Goal of this search: an effective hole mass of 2.781 mₑ for LiNbBi2O6 (Pm), with a tolerance of 0.020 mₑ. The setting varied is biaxial strain in the (010) plane. Calculations use PBEsol in VASP 6.6.1. We may pick from 0, +1, +2 and +3 %. No other setting can be run.

The first run, at +1 %, gives 2.597 mₑ.
That is too low. One run does not show which way to go. So a second run follows at +2 %. It gives 2.674 mₑ.
Draw a straight line through the last two results. It hits the target at about +3.4 %. We run the nearest setting, +3 %, and get 2.770 mₑ.
It meets the tolerance. In total the search took three runs.